### Finding the share of Cd replaced by Be at which CdSe (wurtzite) reaches a target lattice parameter c

At which share of Cd replaced by Be does the lattice parameter c of CdSe (wurtzite) come to 7.030 Å, within 0.006 Å? This was determined from r2SCAN calculations in VASP. Only the settings 0, 5.56, 12.5 and 25 % are accessible in the present set of runs.

Starting from 12.5 %, we obtain 6.961 Å. To establish a direction after this too-low value, we calculated at 5.56 %, obtaining 7.026 Å. This lies within the tolerance, and the search for 7.030 Å ended after two runs.